## Target Debye temperature across crystals that contain mercury

Target: a Debye temperature of 146 K, within 3 K. Candidates: 8 crystals that contain mercury. Method: PET-MAD-S 1.6 in UPET, one candidate per run.

From earlier calculations, the candidates have the following mean nearest-neighbour distances:

| candidate | structure | mean nearest-neighbour distance (Å) |
|---|---|---|
| HgCdSe2 | Pmn2_1 | 2.66 |
| CsHg4As3 | P4/mmm | 2.90 |
| Mg2Hg2TeSe3 | Cm | 2.64 |
| Cd2Hg3Te4Se | C2 | 2.76 |
| Cd3Hg2Te4S | Cm | 2.72 |
| Mg3Hg2Se5 | I-4m2 | 2.61 |
| Cs4Hg2TeS3 | Pm | 2.86 |
| NaHgAsS3 | Cc | 2.39 |

Earlier results for crystals that contain mercury show that a larger mean nearest-neighbour distance mostly goes with a lower Debye temperature. This guides the choice.

The search starts with Cs4Hg2TeS3, which gives 87 K.

A smaller mean nearest-neighbour distance should raise the result, so Mg2Hg2TeSe3 (2.64 Å) follows and gives 174 K.

The last two results, joined by a straight line, place the target at a mean nearest-neighbour distance of about 2.71 Å. Cd3Hg2Te4S, at 2.72 Å, is nearest and gives 147 K.

This crystal is the one sought, and the search ends.